Finding the pressure at which K2Te (antifluorite) reaches a given mean nearest-neighbour distance

Using GPAW 26.7.0 and r2SCAN+D3(BJ), we sought the pressure at which the mean nearest-neighbour distance of K2Te (antifluorite) comes to 3.31 Å, with a tolerance of 0.01 Å. The calculations are limited to 0, 1, 2, 3 and 4 GPa.

The first run, at 0 GPa, gives 3.51 Å. With the value too high and given that pressure usually brings the atoms closer together, the search continues at 2 GPa: 3.39 Å. A straight line through the last two runs reaches the target near 3.3 GPa. The nearest available setting, 3 GPa, gives 3.34 Å. A linear estimate from the last two runs puts the target at about 3.6 GPa, so we run the closest setting, 4 GPa, and get 3.31 Å. The target, 3.31 Å, is met within tolerance, and the search ends.